The question here is which of 9 crystals of space group P-43m has a band gap of 0.871 eV, within 0.040 eV. The band gap is calculated with PBEsol in CP2K, for one candidate at a time. Before these calculations were made, the structures had been relaxed with a different method, PBE.

The candidates are listed below together with their mean atomic mass, which is known already.

```
candidate,mean atomic mass (u)
B4SbN3,25.88
Zr3HfS8,59.05
B4SbAs3,48.72
GeC7,19.59
Ge7C,65.05
Al3BP4,26.96
SiGe4Sn3,84.34
AlB3P4,22.91
B4SbP3,32.24
```

Earlier results for crystals of space group P-43m show that those with a higher mean atomic mass mostly have a smaller band gap. This guides the choice among the candidates.

We begin with GeC7, for which the calculation gives 2.590 eV. This is too high, so a crystal with a higher mean atomic mass comes next: Ge7C, whose mean atomic mass is 65.05 u. It gives 0.000 eV. The last two results, read as a straight line, place the target at a mean atomic mass of about 49.76 u. This points to B4SbAs3, the nearest of the remaining candidates at 48.72 u, which gives 0.898 eV. This is the crystal that was sought, and the search ends here.